For Nb4As3P (C2), we look for the biaxial strain in the (010) plane that gives an in-plane stress of 5.3 GPa, accepting a deviation of 0.6 GPa. The runs are done with GPAW at the PBEsol level. The runs can only be carried out at the following settings: -1.6, -0.8, +0.8 and +1.6 %.

We begin with +0.8 %, which yields 2.8 GPa.

Known from physics: more stretching needs more tensile stress. With the current value too low, the search moves to +1.6 % and obtains 5.4 GPa.

That is close enough to the target, and no further run is needed.

By interpolation between the runs, the setting for exactly 5.3 GPa is about +1.569 %.